Our aim is a crystal with an ionisation energy of 7.102 eV, within 0.100 eV, among 14 films with (110) faces. We calculate candidates one after the other with r2SCAN+D3(BJ)-ATM in the unnamed plane-wave code.

The following table collects the band gap of the candidates from earlier calculations.

| candidate | crystal structure | film | band gap (eV) |
|---|---|---|---|
| HC2N3(110) | Cmc2_1 | 3.9 Å | 2.890 |
| KF(110) | rock salt | 15.0 Å | 5.514 |
| Rb2Se(110) | antifluorite | 17.2 Å | 2.011 |
| ZrO2(110) | P2_1/c | 7.3 Å | 4.286 |
| Mg3Zn2O5(110) | I4/mmm | 4.2 Å | 2.729 |
| Sc3InN4(110) | P4/mmm | 9.1 Å | 1.428 |
| ThSiO4(110) | I4_1/amd | 5.0 Å | 4.374 |
| ThCl4(110) | I4_1/amd | 17.9 Å | 4.104 |
| InAgSe2(110) | I-42d | 6.4 Å | 1.751 |
| YSc4InN6(110) | – | 9 Å, In at the surface | 0.872 |
| ScInN2(110) | P4/mmm | 11.5 Å | 0.393 |
| Sc4InN5(110) | I4/mmm | 4.5 Å | 1.482 |
| Ca2Ge3O8(110) | C2/m | 5.1 Å | 3.815 |
| Bi2SeO6(110) | Ccce | 10.7 Å | 3.198 |

Earlier results for films with (110) faces show that those with a larger band gap mostly have a higher ionisation energy, and this guides the choice.

1. First we calculate Sc4InN5(110) and obtain 3.808 eV.
2. The result is too low, so we move to a crystal with a larger band gap: ThSiO4(110), with 4.374 eV. It gives 7.066 eV.

With 7.066 eV, ThSiO4(110) reaches the target of 7.102 eV. The search takes two runs.